## Reaching a target band gap in PtSnSe4 (single layer) by adjusting the biaxial strain in its plane

At what biaxial strain in its plane does the band gap of PtSnSe4 (single layer) come to 0.91 eV, within 0.01 eV? Calculations with PBEsol in the unnamed code answer this. The available settings are limited to -2, -1, 0, +1 and +2 %.

Starting at 0 %, the result is 0.80 eV. Too low so far. To see which way the value moves, we make a second run at -1 %, which gives 0.74 eV. The last two runs, joined by a straight line, put the target at roughly +1.8 %. At +2 %, the closest setting to that, the result is 0.92 eV. That is within the tolerance, so the search ends here.